# Finding a target elastic constant C33 in crystals of space group P4/mmm

Which of 10 crystals of space group P4/mmm has an elastic constant C33 of 221.2 GPa, within 9.0 GPa? We calculate the elastic constant C33 one candidate at a time with SevenNet-0 in SevenNet 0.13.0. Here is the volume per atom of each candidate, taken from earlier calculations.

| candidate | volume per atom (Å³) |
|---|---|
| ZrHfGe2O6 | 13.9 |
| Mn6GeSnC2 | 11.4 |
| Mn2FePt9 | 15.1 |
| Sr2ZrNbO6 | 14.3 |
| VRuSi4 | 14.8 |
| La6InHgC2 | 28.7 |
| Ta3Nb | 18.3 |
| NaInS | 28.3 |
| LaYAl2O6 | 10.7 |
| Ga2Ni2N | 11.6 |

Earlier results show a trend for crystals of space group P4/mmm. A larger volume per atom usually comes with a lower elastic constant C33. We choose candidates with this in mind. First candidate: NaInS, with 73.4 GPa. Too low. Next is Ta3Nb, whose volume per atom is smaller, at 18.3 Å³. The result is 223.7 GPa. This crystal fits, and the search is done after two runs.